## Searching crystals that contain copper for a wanted effective electron mass

We're looking through 8 crystals that contain copper for an effective electron mass of 0.470 mₑ, with a tolerance of 0.004 mₑ. The effective electron mass of each candidate is calculated with PBEsol+U in SIESTA 5.4.2 as we go.

The table below lists the minimum direct gap of each candidate, known from earlier calculations.

```
candidate           minimum direct gap (eV)
GaInCu2O4 (P-3m1)                     1.397
ScIn2Cu3O6 (P-3m1)                    1.217
BaSrCu2S2F2 (P4mm)                    2.140
CuInS2 (P6_3/mmc)                     1.247
AlGaCu2O4 (P-3m1)                     2.610
ScInCu2O4 (C2/m)                      1.411
GaIn2Cu3O6 (P-3m1)                    1.188
ScAlCu2O4 (P-3m1)                     2.691
```

So for crystals that contain copper, earlier results say the minimum direct gap and the effective electron mass mostly rise together. A larger minimum direct gap tends to mean a larger effective electron mass, and we pick on that basis.

First up is AlGaCu2O4, at 0.480 mₑ. That is too high, so a crystal with a smaller minimum direct gap comes next: ScInCu2O4, with a minimum direct gap of 1.411 eV. It gives 0.471 mₑ. Here we have it: this crystal is the one we wanted.